For ZnCdTe2 (P3m1) we seek the biaxial strain in the (0001) plane that brings its mean nearest-neighbour distance to 2.6458 Å, allowing a tolerance of 0.0030 Å. The calculations are run with LDA in CP2K 2026.2. It should be borne in mind that the computations are limited to -3, -1.5, 0, +1.5 and +3 %.

A first calculation at 0 % yields 2.6609 Å. It is known that stretching a crystal usually moves its atoms apart. With the present result too high, that points us towards −3 %, and the calculation there gives 2.6350 Å.

Drawing a straight line through the two most recent results, we expect the target near −1.7 %. We therefore run at −1.5 %, the closest setting to hand, and obtain 2.6478 Å. This is within the tolerance, so the search stops here.